Calculations at the HSEsol level in the unnamed plane-wave code were used to locate the thickness of a film with (11-20) faces at which CdHgTeSe (P3m1) attains a band gap of 2.515 eV, to within 0.050 eV. The geometries were taken from earlier relaxations performed with PBE. Runs can be carried out only at 4.5, 6.8, 9.1 and 11.4 Å, with no intermediate settings.

The search starts at 11.4 Å with a result of 1.451 eV. With the first run placed at one end of the range of settings and its result too low, all remaining candidates lie on a single side. Among them, 9.1 Å comes next, and it gives 1.748 eV. This moves toward the target without reaching it, and the next run, further on at 6.8 Å, yields 2.015 eV. The last step went in the right direction but not far enough, so we continued further to 4.5 Å, which gives 2.543 eV. This value is within the tolerance, so the search ends after four runs.

The following table gathers the complete set of runs from the preceding discussion, ordered as they were made.

```
thickness (Å)  band gap (eV)
11.4                   1.451
9.1                    1.748
6.8                    2.015
4.5                    2.543
```